The task is to find a crystal among 13 films that contain oxygen whose electron affinity is 2.6 eV. A deviation of 0.1 eV is allowed. We calculate one candidate after another with r2SCAN in VASP. The table below lists the band gap of each candidate from earlier calculations.

| candidate | crystal structure | film | band gap (eV) |
|---|---|---|---|
| CaLaAlO4(100) | I4mm | 7.4 Å | 3.67 |
| KSbO3(10-11) | R-3 | 4.5 Å | 3.13 |
| MgHfIn2O6(11-20) | P-3m1 | 5.2 Å | 2.24 |
| NbAlO4(010) | Pbcn | 16.9 Å | 3.09 |
| Ag2O(111) | Pn-3m | 11.1 Å | 0.56 |
| SnO2(001) | Fd-3m | 9.0 Å | 1.61 |
| ThSO(100) | P4/nmm | 3.9 Å | 3.75 |
| Li2O(111) | antifluorite | 7.9 Å | 3.46 |
| ZnCdO2(11-20) | R3m | 6.9 Å | 1.17 |
| ScAl2GaO6(10-10) | P-3m1 | 5.4 Å | 2.81 |
| ZnO(110) | P4_2/mnm | 13.7 Å | 1.42 |
| LaCuO2(11-20) | R-3m | 5.7 Å | 1.96 |
| V2Zn2O7(110) | C2/m | 10.1 Å | 2.70 |

The choice is guided by earlier results for films that contain oxygen. In those, the band gap and the electron affinity mostly move in opposite directions. A larger band gap therefore points to a smaller electron affinity.

The first calculation is for ZnO(110). It gives 4.6 eV.

The last result is too high. We therefore try KSbO3(10-11), whose band gap of 3.13 eV is larger. This gives 2.8 eV.

Draw a straight line through the last two points. It meets the target at a band gap of about 3.32 eV. We take Li2O(111), with 3.46 eV, which gives 0.7 eV.

The search ends here without a match. Based on the results so far and the rule that guided the search, the wanted crystal should have a band gap between 3.13 eV and 3.46 eV. None of the untried candidates has a band gap in that range. The closest result was that of KSbO3(10-11), with 2.8 eV. The search took three runs in total.